## Band gap across crystals of two elements: locating a match

One candidate at a time, DD-r2SCANH calculations in the unnamed plane-wave code give the band gap of 9 crystals of two elements until one reaches 1.08 eV, within 0.20 eV. All crystals were relaxed with r2SCAN+D3(BJ) first.

Already at hand is the mean atomic mass of every candidate:

```
candidate  structure  mean atomic mass (u)
Bi2Se3          R-3m                   131
SiTe2           Ibam                    94
SeC             Pnma                    45
MoS2        P6_3/mmc                    53
V2O5          P2_1/m                    26
Bi2Te3          R-3m                   160
MoSe2       P6_3/mmc                    85
SiS2            Ibam                    31
H11C19        P2_1/c                     8
```

In earlier results on crystals of two elements, mean atomic masses and band gaps mostly move in opposite directions: a higher mean atomic mass, a smaller band gap. That guides the choice. A first run on MoS2 returns a band gap of 1.40 eV. The last result is above the target, so the search moves to a higher mean atomic mass. MoSe2, with 85 u, gives 1.32 eV. To bring the value down, the next candidate has a higher mean atomic mass: SiTe2 (94 u). It returns 1.07 eV. With this result, the crystal sought is identified.